This section identifies which of 12 crystals of space group P3m1 has a minimum optical phonon frequency of 26.1 cm⁻¹, within 3.0 cm⁻¹. The minimum optical phonon frequency is calculated for one candidate at a time with PBE+D3(BJ) in SIESTA.

From earlier calculations, the candidates have the following values of mean nearest-neighbour distance.

```
candidate   mean nearest-neighbour distance (Å)
LaLuO3                                   2.2884
MgZnSeS                                  2.4218
MgCdTeS                                  2.5575
Zn2SeS                                   2.3782
ZnCdHgSe3                                2.5810
In2SbAs                                  2.7136
GaAlSb2                                  2.6662
MgZn3Te2S2                               2.4873
Cd4SeS3                                  2.5381
ZnCdSeS                                  2.4694
GaAlAs2                                  2.4661
GaAlP2                                   2.3682
```

The choice of candidates rests on a trend seen in earlier results for crystals of space group P3m1, where a larger mean nearest-neighbour distance mostly comes with a lower minimum optical phonon frequency.

The initial calculation, for Zn2SeS, yields 47.8 cm⁻¹. The value lies above the target. The search therefore moves to MgZn3Te2S2, with a larger mean nearest-neighbour distance of 2.4873 Å, and obtains 27.4 cm⁻¹. This crystal thus meets the target of 26.1 cm⁻¹ within the tolerance and ends the search after two runs.